This section searches 10 crystals that contain sodium for one with a transverse speed of sound of 2.93 km/s within 0.09 km/s. Each candidate's transverse speed of sound is calculated in turn with PBEsol, using VASP. Earlier calculations give the following values of volume per atom for the candidates.

```
candidate,volume per atom (Å³)
NaLaZr2O6 (P4/mmm),13.8
Na4SiGeO6 (Cm),13.4
KNa3F4 (Pm-3m),14.5
Na3CaYTe4 (P-43m),37.4
NaLi5Bi2 (P3m1),22.2
Na2Mg2CS (P4mm),18.0
Na8S3O (Pm-3m),20.6
NaSbTeSe (R3m),28.0
NaClO3 (P2_1/m),13.9
NaCeTi2O6 (Fm-3m),11.4
```

The choice is guided by earlier results for crystals that contain sodium, in which a larger volume per atom usually accompanies a lower transverse speed of sound.

The first candidate is NaCeTi2O6, whose transverse speed of sound comes out at 4.51 km/s. This is too high, so a crystal with a larger volume per atom comes next: Na8S3O, whose volume per atom is 20.6 Å³. It gives 2.94 km/s. The result is within tolerance of the target, which identifies this as the crystal sought.